**Searching films that contain ruthenium for a chosen work function**

We want to find, among 11 films that contain ruthenium, a crystal whose work function is 4.257 eV, allowing 0.030 eV. The work function is calculated for one candidate after another with PBEsol in GPAW.

The table below gives the mean nearest-neighbour distance of the candidates, as found in earlier calculations.

```
candidate	crystal structure	film	mean nearest-neighbour distance (Å)
ZrRu(110)	–	11 Å, Ru at the surface	2.734
IrRuSi4(11-20)	R-3m	3.8 Å	2.350
Al3Ru2(110)	I4/mmm	6.5 Å	2.527
CoNiCuRu(100)	I-4m2	7.1 Å	2.413
RuGe(110)	CsCl type	12.7 Å	2.551
FeRu2Sn(110)	Heusler	6.5 Å	2.584
Al2CuRu(110)	Cmme	4.3 Å	2.480
Al4CuRu(11-20)	R-3m	8.2 Å	2.458
ZnRu2Si(110)	P4/mmm	4.1 Å	2.489
TiRu2WGe2(001)	–	12 Å, W at the surface	2.584
AlCoRu(001)	Cmcm	10.6 Å	2.424
```

In earlier results for films that contain ruthenium, the mean nearest-neighbour distance and the work function mostly move in opposite directions: a larger mean nearest-neighbour distance tends to come with a smaller work function. This informs which candidate we take.

We start with IrRuSi4(11-20), which gives 4.813 eV. The result exceeds the target. Next comes FeRu2Sn(110), with a larger mean nearest-neighbour distance of 2.584 Å, and it gives 4.655 eV. Since the value is too high, we pick a candidate with a larger mean nearest-neighbour distance. That is ZrRu(110), at 2.734 Å, which yields 4.244 eV. The search is complete after three runs, since this crystal meets the requirement.